Searching crystals that contain lead for a chosen formation energy

Which of 12 crystals that contain lead had a formation energy of -1.60 eV/atom, within 0.08 eV/atom? The formation energy was calculated for one candidate at a time with PBE in GPAW.

The table gives the mean atomic mass of each candidate, known in advance.

```
candidate      structure  mean atomic mass (u)
TaPb2SbO6         P4/mmm                 81.31
SrZrSnPbO6           I-4                 60.07
SiPbBi2             P3m1                163.31
GePb3Se4          P4/mmm                126.26
Sr3PbO             Pm-3m                 97.21
Cs2CdPbBr3Cl3       Cmmm                 93.15
TiSnPb2O6           I4mm                 67.70
Hf2PbC          P6_3/mmc                144.05
YPbPS             P4/mmm                 89.78
Ti2SnPb3O9            Cm                 65.34
SrZnPdPb2          I-4m2                134.76
NiHgPb4             I422                181.35
```

The choice of candidates drew on a pattern seen earlier in crystals that contain lead: where the mean atomic mass was higher, the formation energy was mostly higher as well.

The calculation for Ti2SnPb3O9, the first candidate, gave -1.98 eV/atom. The result fell short, so a crystal with a higher mean atomic mass came next. TaPb2SbO6, at 81.31 u, gave -1.56 eV/atom. With that result, the search had found its crystal after two runs.